The goal is a shear modulus of 18 GPa, within 3 GPa. We test 11 crystals of three elements one by one, using PET-OMat-S+D3(BJ) in UPET. The table lists the mean nearest-neighbour distance of each candidate, taken from earlier calculations.

```
candidate             mean nearest-neighbour distance (Å)
As2Te2S (R-3m)                                       2.75
GaAl3As4 (P-43m)                                     2.46
HgZnTe2 (R3m)                                        2.71
MnCdTe2 (Cm)                                         2.73
GeSn5C4 (I-4)                                        2.24
NbAsP (C2/m)                                         2.55
Cd2AsBr (R3m)                                        2.65
In3AsP2 (Cc)                                         2.57
LiAlC (half-Heusler)                                 2.10
ZnHg3Se4 (Cm)                                        2.56
As3PSe6 (Pm)                                         2.48
```

For crystals of three elements, mean nearest-neighbour distance and shear modulus mostly move in opposite directions in earlier results. A larger mean nearest-neighbour distance therefore suggests a lower shear modulus.

First, GeSn5C4: the shear modulus is 67 GPa.

This is too high, so a crystal with a larger mean nearest-neighbour distance is next: As3PSe6, with 2.48 Å. It gives 17 GPa.

As3PSe6 meets the target of 18 GPa with 17 GPa. This took two runs.